Finding the biaxial strain in the (0001) plane at which NbCr2MoN4 (P3m1) reaches a target mean nearest-neighbour distance

Goal: find the biaxial strain in the (0001) plane that gives NbCr2MoN4 (P3m1) a mean nearest-neighbour distance of 2.100 Å, to within 0.001 Å. Method: PET-OMat-S in UPET 0.3.1. Runs are possible only at 0, +0.5, +1 and +1.5 %.

We start at 0 %. The result is 2.093 Å.

The value so far is too low. Since stretching a crystal usually moves its atoms apart, the next setting is +1 %. It gives 2.100 Å.

The tolerance is met, and no further run is needed.